# Worked example: the pressure at which CdAg (CsCl type) reaches a given lattice parameter a

Here the pressure is varied until the lattice parameter a of CdAg (CsCl type) lies within 0.0030 Å of 3.2746 Å. Every run uses PBEsol and the unnamed program. Runs are available at 0, 1.5, 3 and 6 GPa only, so the answer must be sought among these settings.

The first run, at 0 GPa, gives 3.3069 Å. It is known that pressure usually shortens the lattice parameters. With the present result too high, that points us towards 3 GPa, and the calculation there gives 3.2755 Å. This is within the tolerance, so the search stops here.